Searching crystals of three elements for a chosen minimum optical phonon frequency

We look for a crystal among 14 crystals of three elements with a minimum optical phonon frequency of 153.4 cm⁻¹, to within 6.0 cm⁻¹. Each candidate is calculated separately, using r2SCAN+D4 in the unnamed code.

Earlier calculations have already provided the mean nearest-neighbour distance of these candidates. They are listed here.

\begin{tabular}{lrr}
\hline
candidate & structure & mean nearest-neighbour distance (Å) \\
\hline
Li4PH & I4\_1/a & 1.99 \\
RbPF6 & R-3 & 1.78 \\
GaInSe2 & P6\_3mc & 2.56 \\
GaInN2 & P-4m2 & 2.01 \\
LuGaO3 & R-3 & 1.99 \\
Li4HN & I4\_1/a & 1.93 \\
Cd4SeS3 & P3m1 & 2.55 \\
InAlN2 & P3m1 & 1.95 \\
CdHgS2 & R3m & 2.54 \\
CdHg3Te4 & P-4m2 & 2.83 \\
GaCuSe2 & I-42d & 2.40 \\
MgBe2N2 & P-3m1 & 1.85 \\
BiSI & Pnma & 2.80 \\
SrZn2O3 & Immm & 2.10 \\
\hline
\end{tabular}

Among crystals of three elements, a larger mean nearest-neighbour distance has mostly gone with a lower minimum optical phonon frequency in earlier results, and the search uses this to choose the next candidate.

The first candidate is Cd4SeS3, and its minimum optical phonon frequency comes out as 18.6 cm⁻¹. The result is below the target. We move to a crystal with a smaller mean nearest-neighbour distance, Li4PH at 1.99 Å, and obtain 114.3 cm⁻¹. Since the value is too low, we pick MgBe2N2, whose mean nearest-neighbour distance is smaller at 1.85 Å. The calculation gives 334.4 cm⁻¹. The target lies below this result, so the search continues with InAlN2, which has a larger mean nearest-neighbour distance of 1.95 Å. It yields 150.8 cm⁻¹. This is the crystal the search was looking for.